Here, PBEsol calculations in VASP locate the pressure that gives NbB2 (P6/mmm) a lattice parameter a of 3.088 Å to within 0.001 Å. Only the settings 0, 2, 4, 6 and 8 GPa are available for this search.

The first run, at 0 GPa, gives 3.095 Å. So far the result is too high, and pressure usually shortens the lattice parameters. The next run therefore uses 2 GPa and yields 3.089 Å. This lies within the tolerance, so the search stops here.